Search over biaxial strain in the (001) plane for a chosen mean nearest-neighbour distance of ZrHfO4 (P2_1/m)

The question is which biaxial strain in the (001) plane brings the mean nearest-neighbour distance of ZrHfO4 (P2_1/m) to 2.0647 Å, within 0.0002 Å. Each run uses PBEsol in VASP. The search is limited to runs at -2, -1, 0, +1 and +2 %.

At 0 %, the result is 2.0636 Å. One run cannot tell which way raises the value. A run at +1 % gives 2.0591 Å.

The value moved away from the target, so the search turns to -1 %: 2.0646 Å. This is within tolerance of the target, 2.0647 Å, and the search ends after three runs.